**Finding a crystal with a given density of states near the Fermi level among crystals that contain iridium**

Which of 12 crystals that contain iridium has a density of states near the Fermi level of 0.631 states/eV per atom, within 0.040 states/eV per atom? To answer this, the density of states near the Fermi level was calculated for one candidate at a time with PBEsol in VASP.

From earlier calculations, the mean nearest-neighbour distance is already known for every candidate. These values are collected below.

```
candidate   structure  mean nearest-neighbour distance (Å)
TaCoNiIr         Pmmm                               2.6031
NiIrRu2          P2/m                               2.6193
CoIrSiGe       Pmn2_1                               2.3419
HfNiIrSi2        Cccm                               2.3936
PdIr2          I4/mmm                               2.6669
PtIrSi2        Pmc2_1                               2.4078
Cu2AgIr          P3m1                               2.5764
Zn2AuIrGe2        R3m                               2.5285
Sr2TiIrO6      P4/mmm                               2.1054
NiIrGe2        P2_1/m                               2.4077
AuIrGe2        Pmn2_1                               2.4848
CoIrRuW          Pmmm                               2.6325
```

Among crystals that contain iridium, a larger mean nearest-neighbour distance has mostly gone with a higher density of states near the Fermi level in earlier results, and the choice of candidates follows this trend.

For AuIrGe2, the first candidate, the result is 0.321 states/eV per atom. Below target. Next is NiIrRu2, chosen for its larger mean nearest-neighbour distance (2.6193 Å), with the result 1.220 states/eV per atom. A linear estimate from the last two results places the target near a mean nearest-neighbour distance of 2.5312 Å, so Zn2AuIrGe2, at 2.5285 Å the closest among those left, is calculated next. It yields 0.402 states/eV per atom. Next, Cu2AgIr is chosen, since its mean nearest-neighbour distance of 2.5764 Å lies nearest to 2.5539 Å, where a straight line through the last two results meets the target. It gives 0.654 states/eV per atom. This matches 0.631 states/eV per atom within the tolerance, and the search ends with this crystal.